Screening sheets that contain tin by effective hole mass

The question is which of these 13 sheets that contain tin has an effective hole mass of 5.33 mₑ, within 0.06 mₑ. The effective hole mass is calculated with PBE+D3(BJ) in VASP, one candidate at a time. The band gap of each candidate is already known from earlier calculations:

| candidate | form | band gap (eV) |
|---|---|---|
| ZnSnTe2 | single layer | 1.01 |
| BaSnF4 | 2 layers | 3.43 |
| Pt2Sn2SeS7 | single layer | 1.59 |
| SnSe2 | single layer | 0.76 |
| Sn5Se7S3 | single layer | 0.81 |
| PtSnSeS3 | single layer | 1.21 |
| PtSnSe3S | single layer | 0.76 |
| SnIBr | single layer | 2.25 |
| ZnSn7O8 | single layer | 2.67 |
| PtSnSe2S2 | 3 layers | 0.57 |
| GeSn2Se4S2 | single layer | 0.38 |
| TiSn2S6 | single layer | 0.58 |
| GeSn3Se4S4 | single layer | 0.57 |

For sheets that contain tin, earlier results link a larger band gap to a larger effective hole mass in most cases. This is used to pick the next candidate.

First up is GeSn3Se4S4. Its effective hole mass comes out at 0.36 mₑ.

The last result lies below the target. Going to a larger band gap, the choice is ZnSn7O8 with 2.67 eV, giving 5.33 mₑ.

With this result inside the tolerance, the search is complete after two runs.